Goal: find a crystal among 13 crystals of space group R3m with an effective electron mass of 0.14 mₑ ± 0.01 mₑ. Each candidate gets its own LDA run in Quantum ESPRESSO 7.5. Structures: relaxed earlier with PBEsol, then used as they were. We already have the band gap for all candidates from earlier calculations:

| candidate | band gap (eV) |
|---|---|
| Rb2SeI3Cl3 | 1.205 |
| HfSi2N4 | 2.315 |
| Al2AsP | 1.263 |
| ZnAlPS | 1.856 |
| SrTiO3 | 1.889 |
| B2CS | 0.792 |
| Ba3TaNbO8 | 4.429 |
| SrHfO3 | 3.760 |
| ZnSiN2 | 0.804 |
| NaSbTeSe | 0.759 |
| Si2GeN4 | 2.443 |
| Al5SbAs4 | 0.541 |
| ZnInPS | 0.577 |

Guide for the choice: in earlier results for crystals of space group R3m, those with a larger band gap mostly also have a larger effective electron mass.

Starting with SrTiO3, the calculated effective electron mass is 0.60 mₑ.

The result is above the target, so the next candidate should have a smaller band gap. ZnInPS has 0.577 eV and comes out at 0.09 mₑ.

The last two results, joined by a straight line, point to a band gap of about 0.706 eV. Among the candidates left, NaSbTeSe is nearest, with 0.759 eV, and gives 0.14 mₑ.

This crystal fits the target of 0.14 mₑ. The search ends here.